This section determines the biaxial strain in the (10-10) plane at which Cs2CdSe2O6 (R-3m) attains a volume per atom of 17.825 Å³, within 0.030 Å³, using LDA calculations carried out in VASP. Calculations are available at -1.5, -0.75, 0, +0.75 and +1.5 % and at no other settings.

At +0.75 %, the starting point, the result is 17.669 Å³. It is known that stretching a crystal usually gives it more volume. Given a value that is too low, the search turns to +1.5 %, where the result is 17.831 Å³. The target of 17.825 Å³ is thereby met within the tolerance, after two runs in all. If the runs are interpolated, the setting for exactly 17.825 Å³ comes out at about +1.472 %.